This work finds, by PBEsol calculations with VASP, the pressure for which the lattice parameter a of Ga2InBN4 (Cm) equals 11.216 Å to within 0.030 Å. Runs are available at 0, 5, 10 and 20 GPa and at no intermediate values.

Initially, at 10 GPa, the value is 11.299 Å.

The value so far is too high. Since pressure usually shortens the lattice parameters, the next run uses 20 GPa and gives 11.165 Å.

Although the target of 11.216 Å falls between the results for 10 GPa and 20 GPa, neither neighbouring setting is within the tolerance. The nearest result, 11.165 Å, comes from 20 GPa. Interpolating linearly gives an estimate of about 16.2 GPa.